The question here is which pressure brings the density of SiGeO4 (P321) to 3.09 g/cm³, within 0.02 g/cm³. We answer it with SCAN calculations in VASP. Runs are possible at 0, 3, 6 and 9 GPa, and at no other settings.

The search opens at 9 GPa, with a result of 3.19 g/cm³. The value so far is too high. Since pressure raises the density, the next setting to try is 3 GPa, which gives 2.94 g/cm³. Drawing a straight line through the last two results puts the target near 6.6 GPa. We take 6 GPa, the closest setting on offer, and get 3.08 g/cm³. This meets the target of 3.09 g/cm³ within the tolerance, so no further runs are needed. In all, the search took three runs.